A screen of crystals that contain phosphorus by minimum direct gap

The question here is which of 10 crystals that contain phosphorus reaches a minimum direct gap of 2.20 eV, within 0.06 eV. Candidates are calculated one after the other with LDA, using CP2K. Each candidate's mean atomic mass was available from the start and is listed below.

```
candidate      structure  mean atomic mass (u)
GaP          zinc blende                  50.3
Al8AsP7              R3m                  31.7
GaInAsP              R3m                  72.6
Al2GaInP4           Pmm2                  45.3
Cd2Ge2AsP3            C2                  67.2
Al3As2P            I-4m2                  43.6
Al3GaSb2AsP           Pm                  62.5
AlIn2AsP2           P3m1                  65.6
AlIn2SbP2           Imm2                  73.4
AlBSbP              P3m1                  47.6
```

Within crystals that contain phosphorus, previous results show an opposite trend between the two properties: as the mean atomic mass increases, the minimum direct gap mostly decreases. The next candidate is chosen with this in mind.

The search begins with Al2GaInP4, which gives 1.52 eV. To bring the result up, the search picks a crystal with a lower mean atomic mass: Al8AsP7 (31.7 u). It gives 2.16 eV. It matches the target of 2.20 eV, so the search ends here.